Search among crystals that contain caesium for a given volume per atom

The question is which of 12 crystals that contain caesium reaches a volume per atom of 14.3 Å³, with a tolerance of 0.8 Å³. Candidates are calculated individually with vdW-DF-C09 in SIESTA.

For each candidate, the mean atomic mass is available in advance:

```
candidate                   mean atomic mass (u)
CsYSe2 (R-3m)                              94.94
Cs2Mg2SbP (P4mm)                           77.86
CsKCdSe2 (P-4m2)                           88.47
Cs2HgSe (Heusler)                         136.35
CsCdCl3 (cubic perovskite)                 70.33
Cs2MnTlF6 (Fm-3m)                          63.91
Cs3SnPb2Br9 (P-3m1)                       110.07
CsKMg2F6 (Fm-3m)                           33.46
Cs2MnTlH6 (Fm-3m)                          53.12
CsO (Immm)                                 74.45
CsBiSe2 (R-3m)                            124.96
Cs2ScAgCl6 (Fm-3m)                         63.13
```

To steer the search, the trend from earlier results for crystals that contain caesium is used. Where the mean atomic mass is higher, the volume per atom is mostly larger as well.

Starting with Cs2MnTlF6, the result is 18.4 Å³. Above target. Next is Cs2MnTlH6, chosen for its lower mean atomic mass (53.12 u), with the result 16.5 Å³. Joining the two most recent results by a straight line indicates a mean atomic mass of about 40.63 u. Among those left, CsKMg2F6 (33.46 u) lies nearest and gives 13.9 Å³. This is within the tolerance. The search ends after three runs with this crystal.